**The effective electron mass of crystals that contain tin and the search for a target value**

This part of the report searches 10 crystals that contain tin for one with an effective electron mass of 0.16 mₑ, within 0.02 mₑ, and the effective electron mass of each candidate is calculated in turn with PBEsol in GPAW. The following table summarises the band gap of each candidate as known from earlier calculations.

| candidate | band gap (eV) |
|---|---|
| HfTiSn2O8 (I-42m) | 2.363 |
| Ge2SnS4O2 (P1) | 1.481 |
| Sr2HfSnO6 (P4/mbm) | 3.025 |
| SiGe2SnO8 (Cmm2) | 1.719 |
| Li2SnTe3 (Imm2) | 0.381 |
| Si2SnCO8 (C2) | 3.016 |
| SnSe2 (Fdd2) | 0.988 |
| GeSnO4 (I4_1/a) | 1.211 |
| ZnHgSnSe2S2 (C2) | 0.842 |
| ZrHf2SnO8 (P1) | 3.390 |

Earlier results for crystals that contain tin show that those with a larger band gap mostly also have a larger effective electron mass, and this trend was used to guide the choice of candidates.

Starting with SiGe2SnO8, the effective electron mass comes out as 0.25 mₑ. The result is too high, which points to a smaller band gap. The next candidate is therefore Ge2SnS4O2, with a band gap of 1.481 eV, and it gives 0.36 mₑ. This does not fit the rule of thumb, since the result for Ge2SnS4O2 is further from the target, which means that more than the band gap is involved, and the search continues. Since the result is too high, I chose a crystal with a smaller band gap next, namely ZnHgSnSe2S2 (0.842 eV), and it gives 0.13 mₑ. A straight line through the last two results puts the target at a band gap of about 0.925 eV. Of the remaining candidates, SnSe2 comes closest with 0.988 eV, and it gives 0.16 mₑ. Since this result lies within the tolerance, this crystal is the one being looked for, and the search was complete after four runs.